The aim is to find the biaxial strain in the (11-20) plane at which Al4GaInN6 (P3m1) has a density of 4.475 g/cm³, within 0.007 g/cm³. Each run is a MACE-MPA-0+D3(BJ) calculation in MACE 0.3.16. The available settings are 0, +0.8, +1.6 and +2.4 %, and runs at any other setting are not possible.

Starting at 0 % gives 4.575 g/cm³.

The result so far is too high, and stretching a crystal usually lowers its density. This points to +1.6 %. Result: 4.477 g/cm³.

This matches the target within tolerance. Two runs in total.